## Screening of crystals that contain iron for a specified net spin moment per atom

To find which of 13 crystals that contain iron reaches a net spin moment per atom of 1.698 μB to within 0.060 μB, candidates were calculated in turn using MS2 as implemented in GPAW 26.7.0. All calculations start from geometries that had been relaxed with PBE. The candidates and their density of states near the Fermi level, as known from earlier calculations, are set out below.

| candidate | structure | DOS within 0.2 eV of the Fermi level (states/eV per atom) |
|---|---|---|
| AlFe3 | Fm-3m | 1.03 |
| FeSe | NiAs type | 0.99 |
| FeCo | CsCl type | 0.47 |
| FeRh | CsCl type | 0.89 |
| ScFeGe | P-62m | 0.64 |
| AlFe2B2 | Cmmm | 0.20 |
| FePd | CsCl type | 1.00 |
| Fe3Si | Fm-3m | 0.79 |
| FeTe | NiAs type | 0.88 |
| Fe3Ge | Fm-3m | 0.84 |
| SrCaZrFeO6 | F-43m | 0.36 |
| GaFe3 | Fm-3m | 1.04 |
| MnFe | CsCl type | 0.86 |

In earlier results for crystals that contain iron, the density of states near the Fermi level and the net spin moment per atom mostly rise together, and this relation guided which candidate came next.

The initial candidate, FeSe, has a calculated net spin moment per atom of 1.157 μB. Too low a value calls for a higher density of states near the Fermi level, so GaFe3, with 1.04 states/eV per atom, follows and gives 1.763 μB. The value being too high, the search turns to FePd, which has a lower density of states near the Fermi level (1.00 states/eV per atom). Its calculated value is 1.743 μB. This crystal is therefore the one that was sought, and the search ended there.